Runs with GFN1-xTB in tblite are to find the strain along [100] under uniaxial stress at which the volume per atom of Si3Ge (P2/m) is 22.563 Å³, within 0.010 Å³. Runs are possible only at -1, -0.5, 0, +0.5 and +1 %.

First run at -1 %: 22.435 Å³. Value too low. Because stretching a crystal usually gives it more volume, the search moves to 0 %. Result: 22.564 Å³. The target of 22.563 Å³ is met within tolerance, so the search stops here.